The question is at which pressure the minimum direct gap of AlAs (zinc blende) reaches 2.84 eV, within 0.01 eV. We answer it with HSEsol calculations in VASP 6.6.1. Just so it's clear, the relaxation of the structures was done earlier, with PBEsol. The set of possible runs is limited to 0, 0.5, 1, 1.5 and 2 GPa.

We start at 2 GPa and get 3.01 eV. So the opening run was at the edge of the range, and it gave too high a value. There is no room to go further out, which means every remaining candidate is on one side. We take 1.5 GPa next and get 2.96 eV. A straight line through the last two results hits the target at roughly 0.30 GPa. The nearest setting to that is 0.5 GPa, which gives 2.84 eV. Since this is within the tolerance of the target value, there is no need for another run.